**What strain along [001] under uniaxial stress gives TiV4Mo (F-43m) the uniaxial stress we are after**

To find the strain along [001] under uniaxial stress at which TiV4Mo (F-43m) has a uniaxial stress of 1.2 GPa (within 0.1 GPa), I did a series of CHGNet 0.3.0 runs with the chgnet package. The calculations can only be run at -1.6, -0.8, +0.8 and +1.6 %.

Starting at -1.6 %, I obtained -1.0 GPa. Because more stretching needs more tensile stress, a value that is too low tells you which side of the range to search. I therefore went to +0.8 % and got 0.7 GPa. A straight line through the last two runs reaches the target at about +1.51 %. The nearest available setting is +1.6 %, which gave 1.2 GPa. That falls within the tolerance, so no further runs were needed.